Calculations at the r2SCAN+rVV10 level with VASP were used to find the thickness of a film with (100) faces for which the ionisation energy of ThSeO (P4/nmm) equals 4.88 eV to within 0.03 eV. All calculations were performed on geometries previously relaxed with r2SCAN. Only the settings 4, 6, 8 and 10 Å could be sampled in the calculations.

A value of 4.54 eV resulted from the initial run at 10 Å. The first run was performed at an end of the range of settings and fell short of the target. The remaining candidates therefore lay on one side only, and the calculation was repeated with 6 Å, giving 4.95 eV. The runs at 6 Å and 10 Å lie on either side of the target. An intermediate setting, 8 Å, was therefore used, and 4.88 eV was obtained. The deviation from the target of 4.88 eV is smaller than the tolerance, and the search was stopped at this point.